The question is at which biaxial strain in the plane normal to [001] the volume per atom of GaN (zinc blende) reaches 11.41 Å³, within 0.01 Å³. Calculations with r2SCAN in the unnamed code are used to answer it. It should be recorded that runs were possible at 0, +0.5, +2 and +3 % and at no other settings.

At 0 %, the result was 11.37 Å³. Given that stretching a crystal usually gives it more volume, a value that is too low indicates on which side the next setting should lie. Accordingly, +2 % was chosen and gave 11.57 Å³. A straight line through the last two runs reaches the target at about +0.40 %. The nearest available setting, +0.5 %, gave 11.43 Å³. No available setting gives a result within the tolerance. The two settings on either side of the target of 11.41 Å³ are 0 % and +0.5 %, and the closer of them is +0.5 %, which gave 11.43 Å³. Linear interpolation between their results indicates a setting of about +0.33 %.